We want to find the pressure at which TaNb3N4 (R-3m) has a mean nearest-neighbour distance of 2.193 Å, to within 0.001 Å. The calculations are done with SevenNet-l3i5 in SevenNet. For this question, only the settings 0, 2, 4 and 8 GPa are open to us in the runs.

We start at 0 GPa and obtain 2.198 Å.
Known from physics: pressure usually brings the atoms closer together. With the current value too high, the search moves to 2 GPa and obtains 2.196 Å.
A straight line through the last two runs reaches the target at about 5.0 GPa. The nearest available setting is 4 GPa, which gives 2.193 Å.
The target is reached within the tolerance after three runs, and the search is complete.